The question is at what biaxial strain in the (0001) plane the minimum direct gap of MgCl2 (R-3m) equals 5.97 eV, give or take 0.02 eV. Each run is an MS2 calculation in GPAW. The crystal structures were relaxed beforehand with PBE+D3(BJ). Calculations can be done at 0, +1, +2 and +3 % and at no other setting.

We start at 0 % and get 6.44 eV. We started at the end of the range, and the result came out too high. That leaves settings on one side only. Next is +1 %, which gives 6.28 eV.

The last two runs, joined by a straight line, point to about +2.9 %. So the next run is at +3 %, the nearest setting available, and it gives 5.98 eV. That matches 5.97 eV within the tolerance, so no more runs are needed.